Which of 12 crystals that contain tantalum has a density of states near the Fermi level of 0.42 states/eV per atom, within 0.03 states/eV per atom? The density of states near the Fermi level is calculated for one candidate at a time with PBE in SIESTA 5.4.2.

For each candidate, the table gives the known mean atomic mass.

| candidate | structure | mean atomic mass (u) |
|---|---|---|
| Ta2AlAg | Pmmm | 124 |
| Ta2V3Mo3 | Pmm2 | 100 |
| Ta2CoRu | P4/mmm | 130 |
| TaVCN | P4/mmm | 64 |
| TiTaCu2 | Heusler | 89 |
| TaV | P-3m1 | 116 |
| ZrTa3C4 | Pmm2 | 85 |
| ZrTa2NbN4 | P3m1 | 75 |
| Ta3NiSi4 | Pm | 89 |
| ZrTa2N3 | P-6 | 83 |
| TaNiSi | half-Heusler | 89 |
| TaNbV | Imma | 108 |

For crystals that contain tantalum, earlier results point to a trend: a higher mean atomic mass mostly comes with a higher density of states near the Fermi level. The choice of candidates follows it. A first calculation, for TaNiSi, yields a density of states near the Fermi level of 0.75 states/eV per atom. This is too high, so a crystal with a lower mean atomic mass comes next: ZrTa2NbN4, whose mean atomic mass is 75 u. It gives 0.42 states/eV per atom. With this crystal found, the search is complete after two runs.